At which biaxial strain in the (001) plane does the Fermi velocity of TiN (rock salt) come to 7.37 ×10⁵ m/s, within 0.02 ×10⁵ m/s? This is answered with calculations using PBEsol in Quantum ESPRESSO. The choice is limited to -1, 0, +1 and +2 %, because runs were possible only at these settings.

We start at +2 %, which gives 7.09 ×10⁵ m/s. With the first run at the limit of the range and its value too low, only the settings on the far side were left to try. +1 % came next and gave 7.23 ×10⁵ m/s. The last two runs give a linear estimate of about 0.0 %. The nearest setting to this is 0 %, where the result is 7.37 ×10⁵ m/s. The difference from the target is within the tolerance, and the search was complete after three runs.